Which of 10 crystals that contain barium has a formation energy of -2.243 eV/atom, within 0.090 eV/atom? The formation energy is calculated for one candidate at a time with PBE in Quantum ESPRESSO.

The mean atomic mass of each candidate is already known and listed below.

```
candidate      structure  mean atomic mass (u)
BaHf2PbO6         P4/mmm                 79.75
BaSrTi2O6             Pm                 41.67
BaCa2Ti3O9          Cmmm                 33.67
BaHf2PbO6          I-42m                 79.75
Ba3Mg2Ta3Sb10       Amm2                123.39
Ba2AgAuP2          P-6m2                106.91
Ba3VO5            I4/mcm                 60.33
BaTiSnPbO6          Ama2                 60.71
Ba4SnPbO8           P2/m                 71.66
BaSr3I4O2             Cm                 93.98
```

Among crystals that contain barium, those with a higher mean atomic mass mostly have a higher formation energy. The search uses this as a guide. Ba4SnPbO8 is calculated first. It gives -2.064 eV/atom. This is too high. A crystal with a lower mean atomic mass is next: BaTiSnPbO6, with 60.71 u. It gives -2.213 eV/atom. This crystal is the one sought. The search ends.